Search over pressure for a target mean nearest-neighbour distance of Fe2PO5 (I4_1/amd)

Calculations with SevenNet-l3i5 in SevenNet are used to find the pressure at which the mean nearest-neighbour distance of Fe2PO5 (I4_1/amd) comes to 1.738 Å, within 0.002 Å. The choice of setting is confined to 0, 2.5, 5 and 10 GPa, as runs cannot be performed anywhere else.

A first run was made at 0 GPa, giving 1.746 Å. Because pressure usually brings the atoms closer together, a value that is too high indicates on which side the next setting should lie. The run is therefore made with 5 GPa. It gives 1.731 Å. Drawing a straight line through the last two results gives about 2.7 GPa for the target. At 2.5 GPa, the nearest setting available, 1.738 Å was found. The result lies within the tolerance of the target, and no further runs are made. In total, three runs were required.

For reference, the runs are tabulated below in the sequence in which they were performed.

```
pressure (GPa)  mean nearest-neighbour distance (Å)
0                                             1.746
5                                             1.731
2.5                                           1.738
```